The question is at which share of Mo replaced by Nb the volume per atom of MoN (NiAs type) reaches 10.490 Å³, within 0.040 Å³. I answer it with HSE06 calculations in the unnamed code. The protocol allows runs at 0, 33.3, 50, 83.3 and 100 % and at no other settings.

The first run, at 33.3 %, gives 10.030 Å³. Too low so far. Since a single point does not tell me the direction, I run at 50 % as well and obtain 10.175 Å³.

The linear estimate from the last two runs is about 86 %. The closest setting is 83.3 %. It gives 10.465 Å³. With this the target is met, and I close the search after three runs.